**Selecting from crystals that contain zinc a crystal with a chosen band gap**

Among 8 crystals that contain zinc, we look for one whose band gap is 1.4 eV, to within 0.1 eV. Each candidate is calculated in turn with PBEsol, using the unnamed code.

The table below lists the formation energy of each candidate, as known from earlier calculations.

```
candidate             formation energy (eV/atom)
ZnPb2H6 (I4/mmm)                           0.344
MgZn3Se4 (P3m1)                           -0.792
Mg3Zn2CdSe3S3 (P31m)                      -1.017
ZnPb3Te4 (P-43m)                          -0.123
TiZnO3 (R-3)                              -2.463
ZnSnTe2 (Cm)                              -0.223
Zn2PbTe2Se (Cm)                           -0.329
Mg2ZnCdO4 (P3m1)                          -1.922
```

For crystals that contain zinc, previous results indicate that the formation energy and the band gap tend to move in opposite directions, those with a higher formation energy mostly having a smaller band gap. We use this to pick candidates.

1. Starting with ZnPb3Te4, we find a band gap of 0.0 eV.
2. This is too low, so the next candidate should have a lower formation energy: Mg3Zn2CdSe3S3, with a formation energy of -1.017 eV/atom. It gives 1.7 eV.
3. A straight line through the last two points meets the target at a formation energy of about -0.859 eV/atom. The nearest candidate left, MgZn3Se4 with -0.792 eV/atom, gives 1.4 eV.

Since the result is within the tolerance, the search has found its crystal.